This part of the report searches for the biaxial strain in the (0001) plane that gives W3MoS8 (P-6m2) a minimum direct gap of 1.55 eV, within 0.02 eV, based on calculations with LDA in FLEUR. For the structures, I used geometries that had been relaxed earlier with PBE+D3(BJ). Only the settings -2.25, -1.5, -0.75 and 0 % were available for the runs.

I started with a run at 0 %, which gives 1.50 eV. A value below the target was obtained in the first run, which used a setting at one end of the range. The search is therefore continued on the one remaining side, with -1.5 %. The result is 1.69 eV. Because the target falls between the values at -1.5 % and 0 %, I ran the next calculation at -0.75 %, in between, and obtained 1.59 eV. Neither -0.75 % nor 0 % meets the tolerance, although the target of 1.55 eV lies between their results and the two settings are neighbours. The closest result is 1.59 eV, from -0.75 %. Drawing a straight line between both results gives about -0.42 % for the target.